For Ru6WMo (P-6m2), the biaxial strain in the (11-20) plane giving a mean nearest-neighbour distance of 2.6168 Å within 0.0040 Å is located with PBE calculations in the unnamed code. Runs exist for -4.5, -3, -1.5 and 0 % and for no other setting.

At 0 %, the first run yields 2.6963 Å.

The current value is too high, and stretching a crystal usually moves its atoms apart. Accordingly, −1.5 % is tried next and yields 2.6674 Å.

A straight line through the last two runs reaches the target at about −4.1 %. The nearest available setting, −4.5 %, gives 2.6172 Å.

This is within tolerance of the target, and the search ends.